# Matching the density of PdTe2 (CdI2 type) to a target through the pressure

At which pressure does the density of PdTe2 (CdI2 type) reach 8.25 g/cm³, within 0.02 g/cm³? Calculations with PBE in GPAW answer this. The possible settings are 0, 1, 2 and 3 GPa, and no others.

The first run, at 0 GPa, gives 7.97 g/cm³. Because pressure raises the density, a result that is too low points to 1 GPa. That run gives 8.12 g/cm³. A linear estimate from the last two runs puts the target at about 1.9 GPa, so we run the closest setting, 2 GPa, and get 8.25 g/cm³. That is within tolerance, so no further run is needed. The search took three runs.